The task here is to find the strain along [001] under uniaxial stress at which Si3Sn (Fmm2) has a volume per atom of 24.622 Å³, allowing 0.010 Å³ either way. The calculations use PBEsol in VASP. The settings at which I am able to carry out runs are 0, +1, +2 and +3 %.

I start with a run at +3 % and obtain 24.808 Å³. My result is too high at this point. Since stretching a crystal usually gives it more volume, the next setting should be +2 %. It gives 24.717 Å³. A straight line through the last two runs reaches the target at about +1.0 %. The nearest setting available is +1 %, which gives 24.628 Å³. With this I have reached 24.622 Å³ within the tolerance, after three runs in all.